## Biaxial strain in the (001) plane as a handle on the in-plane stress of Ba2ZrTiO6 (P4/mmm)

In this exercise, the biaxial strain in the (001) plane is varied until the in-plane stress of Ba2ZrTiO6 (P4/mmm) lies within 0.800 GPa of 3.635 GPa. The in-plane stress is calculated with rigid-ion Morse in LAMMPS. For this exercise, the available settings are limited to -2.4, -1.2, +1.2 and +2.4 %.

At +2.4 %, the first run gives 7.019 GPa. So far the result is too high, and it is known that more stretching needs more tensile stress. The search therefore continues with -1.2 % and obtains -4.333 GPa. From a linear estimate based on the last two runs, the target lies near +1.3 %. The closest setting we can use is +1.2 %, giving 3.762 GPa. This result lies within the tolerance, and the search ends here.